I search 10 films with (11-20) faces for a surface energy of 0.43 J/m², allowing 0.02 J/m². One candidate at a time, I compute the surface energy with MACE-MPA-0 in MACE 0.3.16.

Here is the mean nearest-neighbour distance of each candidate as known from earlier calculations.

| candidate | crystal structure | film | mean nearest-neighbour distance (Å) |
|---|---|---|---|
| RuBiO3(11-20) | R3c | 8.7 Å | 2.07 |
| In4AuPt(11-20) | R-3m | 7.0 Å | 2.79 |
| GaAlAs2(11-20) | R3m | 12.0 Å | 2.46 |
| CaEu(11-20) | WC type | 11.7 Å | 3.90 |
| CuBi(11-20) | NiAs type | 4.4 Å | 2.62 |
| GaIn2As3(11-20) | P3m1 | 6.4 Å | 2.56 |
| Fe5Ni(11-20) | R-3m | 7.8 Å | 2.33 |
| TaNbCN(11-20) | P3m1 | 4.5 Å | 2.11 |
| CuScO2(11-20) | P6_3/mmc | 6.4 Å | 1.88 |
| CaAlCuSb2(11-20) | P3m1 | 6.6 Å | 2.69 |

I choose using a trend from earlier results for films with (11-20) faces: where the mean nearest-neighbour distance is larger, the surface energy is mostly lower.

1. I start with GaAlAs2(11-20), whose surface energy comes out as 0.62 J/m².
2. Too high. I move to a larger mean nearest-neighbour distance and choose CuBi(11-20) (2.62 Å), which gives 0.51 J/m².
3. Linear estimate: a mean nearest-neighbour distance of about 2.74 Å. Among the remaining crystals In4AuPt(11-20) is closest, with 2.79 Å, and I find 0.63 J/m².
4. Contrary to the rule of thumb, In4AuPt(11-20) brings me further from the target. I note that the mean nearest-neighbour distance is not all that counts and carry on. To bring the value down I need a larger mean nearest-neighbour distance, so I calculate CaEu(11-20) (3.90 Å) and find 0.44 J/m².

The result is within the tolerance, so this is the crystal I wanted.